The question is which of 15 crystals of three elements has an effective electron mass of 1.64 mₑ, within 0.06 mₑ. I answer it by calculating the candidates one after another with PBEsol in GPAW. For each candidate, the band gap from earlier calculations is listed below.

```
candidate  structure  band gap (eV)
CaAsO3         Fm-3m           0.33
ZrTi3O8           Pm           2.95
Cs3CdCl5      I4/mcm           3.54
Li3ICl2       I4/mmm           4.44
AlAgO2      P6_3/mmc           1.56
CaCdF4          C2/m           4.24
TiSi3O8           C2           4.47
KInBr2         P-3m1           2.44
NaLiH2        P4/mmm           3.50
NaNbO3          Amm2           2.15
Ca3CdO4        Pm-3m           1.17
K2SnF6           P-3           5.42
Zn6Te5S         P31m           1.07
SiGe2S6           C2           1.51
Cs3I2Br         C2/m           3.84
```

Earlier results for crystals of three elements indicate that the effective electron mass tends to be larger when the band gap is larger, so I chose candidates with this in mind.

I started with TiSi3O8. Its effective electron mass comes out as 4.76 mₑ.

The value is above the target. I therefore chose CaAsO3, with its smaller band gap of 0.33 eV, and got 0.24 mₑ.

From a linear estimate over the last two runs, the band gap should be about 1.61 eV. The closest remaining candidate is AlAgO2 at 1.56 eV, which gives 0.49 mₑ.

The value is too low. So the next pick is ZrTi3O8, whose band gap is larger, at 2.95 eV. It gives 1.62 mₑ.

This crystal is the one that matches the target of 1.64 mₑ, so the search is complete.